Here 12 crystals that contain tellurium are checked one at a time for a minimum direct gap of 1.660 eV, to within 0.050 eV, using HSE06 in VASP. The geometries used here had been relaxed with r2SCAN+D3(BJ) first.

The candidates and their known mean atomic mass are as follows.

| candidate | mean atomic mass (u) |
|---|---|
| Bi6Te7Se2 (C2/m) | 154 |
| BiSbTe2Se (C2/m) | 133 |
| Mo2TeSeS2 (P3m1) | 77 |
| InSbTe2Se (R3m) | 114 |
| Sb4Te3Se2S (Cm) | 106 |
| Sb4Te5Se (Cm) | 120 |
| Ga4TeSeS2 (P3m1) | 69 |
| In2TeSe (P-6m2) | 109 |
| MoTeS (R3m) | 85 |
| BiSbTe3 (C2/m) | 143 |
| Ga4TeSe3 (P3m1) | 80 |
| ZnSnTeSe (P-6m2) | 98 |

We can use a trend seen before in crystals that contain tellurium: a higher mean atomic mass mostly comes with a smaller minimum direct gap. It points to the next candidate. For BiSbTe3, the first candidate, the calculation gives 0.568 eV. That is below the target. A crystal with a lower mean atomic mass should help, so MoTeS (85 u) is next, giving 1.870 eV. Drawing a straight line through the last two results, the target should lie near a mean atomic mass of 94 u. The closest remaining candidate is ZnSnTeSe (98 u), which gave 0.965 eV. After three runs, nothing fits. Judging from the results and the search rule, the mean atomic mass we need should lie between 85 u and 98 u, and no candidate left to try has a value there. Nearest was MoTeS, with 1.870 eV.